### Search among crystals that contain copper for a target formation energy

Among 12 crystals that contain copper, one with a formation energy of −0.6504 eV/atom, within 0.0300 eV/atom, was sought. Each candidate was calculated in turn with PBEsol in SIESTA.

The mean atomic mass of every candidate was already known and is listed below.

```
candidate     structure  mean atomic mass (u)
Mn3Cu3BiSb2        P3m1                  89.8
Zr2CuPt          P4/mmm                 110.3
ZnInCdCuS4          I-4                  60.5
In2Cu            P4/mmm                  97.7
K2Cu2TeSe          P4mm                  68.6
Cd2Cu3Se2S3         R3m                  67.0
GaCuSe2            R-3m                  72.8
LiCu4Bi2P        P4/mmm                  88.8
Cu3Ag              Cmmm                  74.6
CoCu2SnS4            C2                  54.1
FeCu5Sn6            R-3                  90.5
Ba4ZnCu2HgO8     I4/mmm                  66.9
```

Among crystals that contain copper, a higher mean atomic mass mostly went with a higher formation energy in earlier results, and the search made use of this. The first calculation, for In2Cu, gave a formation energy of 0.1208 eV/atom. The result was above the target, and the next candidate was chosen with a lower mean atomic mass. This was Cu3Ag (74.6 u), which gave 0.1166 eV/atom. To bring the value down, a lower mean atomic mass was needed. ZnInCdCuS4, with a mean atomic mass of 60.5 u, came next and gave −0.6295 eV/atom. The value was within the tolerance, so this crystal was taken as the result of the search.